Goal: find the share of Se replaced by Te that brings the lattice parameter c of Pb2SeS (R-3m) to 14.37 Å within 0.02 Å, using PBEsol calculations in VASP. For this check, calculations are possible at 0, 25, 50, 75 and 100 % only, and I cannot add intermediate settings.

At 0 % the result is 14.08 Å. I began at one end of the available settings. The value was too low, so the only settings left to try were on one side, and I continued with 50 %. It gave 14.28 Å. A linear estimate from the last two points puts the target near 73 %. I ran the closest setting, 75 %, and got 14.37 Å. This value is acceptable, and I stopped the search.